The aim is to find the biaxial strain in the (0001) plane at which Ga6AsP5 (P3m1) has a band gap of 1.006 eV to within 0.020 eV, using r2SCAN in VASP. Relaxation of the structures had been done with PBE ahead of these runs. Only -1, 0, +1 and +2 % can be used as settings for the runs.

Starting at +1 %, we obtain 1.141 eV.
The value is above the target. With only one point the direction is unclear, so a second run at +2 % was made, giving 0.997 eV.
That meets the tolerance, and the search finishes after two runs.